Screening crystals that contain nitrogen by refractive index

We screen 8 crystals that contain nitrogen for a refractive index of 3.079, with a tolerance of 0.040. Each calculation uses PBEsol in ABINIT 10.8.3 and treats a single candidate. The following table lists the band gap of every candidate from earlier calculations.

| candidate | band gap (eV) |
|---|---|
| YScInN3 (Imm2) | 1.12 |
| AlGaB2N4 (Cm) | 3.93 |
| YGaN2 (P-4m2) | 0.38 |
| YScInN3 (P3m1) | 1.12 |
| GaBAsN (Cm) | 0.98 |
| ScInN2 (R-3m) | 1.84 |
| AlN (zinc blende) | 3.19 |
| AlN (wurtzite) | 4.10 |

Previous results on crystals that contain nitrogen indicate that the refractive index is mostly lower where the band gap is larger. The search relies on this trend. Our first candidate, GaBAsN, yields 3.211. The result is too high. We therefore pick a crystal with a larger band gap: YScInN3 (P3m1), at 1.12 eV. It gives 3.064. With this result inside the tolerance, the search identifies this crystal and stops.